## Searching crystals that contain titanium for a wanted formation energy

The task is to find, among 15 crystals that contain titanium, a crystal whose formation energy is −0.439 eV/atom within 0.100 eV/atom. The calculations use PBEsol in Quantum ESPRESSO 7.5. They are done one candidate at a time. For each candidate, earlier calculations provide the mean nearest-neighbour distance. These values are collected below.

| candidate | mean nearest-neighbour distance (Å) |
|---|---|
| Ti5Se3S (Cm) | 2.512 |
| ScTi6Ta (P-6m2) | 2.866 |
| TiAlN2 (P4/nmm) | 2.027 |
| Ti2MnFe (P4/mmm) | 2.536 |
| SrTiO3 (Amm2) | 2.066 |
| HfTiO (P2/c) | 2.158 |
| TiC (P6_3/mmc) | 2.068 |
| Ti2Al3 (R-3m) | 2.816 |
| Ti5Mo2C3N4 (Cm) | 2.094 |
| ZrHf6TiO16 (Amm2) | 2.008 |
| BaTi2PbO6 (P4/mmm) | 2.130 |
| Sr2TiVO6 (P4/mmm) | 2.076 |
| ZrTi2N3 (C2/m) | 2.096 |
| Ti2MoN3 (P-3m1) | 2.103 |
| Ti12In2SiSn (P-6m2) | 2.819 |

The trend holds within crystals that contain titanium. Earlier results link a larger mean nearest-neighbour distance to a higher formation energy in most cases. So the mean nearest-neighbour distance guides the choice.

The first candidate is ZrTi2N3. Its formation energy comes out as −1.924 eV/atom. We are below the target. We pick a crystal with a larger mean nearest-neighbour distance. That is Ti5Se3S, with 2.512 Å, and it gives −1.213 eV/atom. The result is too low. Ti12In2SiSn has a larger mean nearest-neighbour distance, namely 2.819 Å. It comes out at −0.289 eV/atom. Drawing a straight line through the last two results gives about 2.769 Å for the mean nearest-neighbour distance. Of those left, Ti2Al3 (2.816 Å) is nearest: −0.172 eV/atom. The rule of thumb does not hold for Ti2Al3. Its result moved away from the target. Clearly, the mean nearest-neighbour distance is not the only factor. We are above the target. We pick a crystal with a smaller mean nearest-neighbour distance. That is Ti2MnFe, with 2.536 Å, and it gives −0.381 eV/atom. The target was −0.439 eV/atom. This crystal meets it, so the search stops here.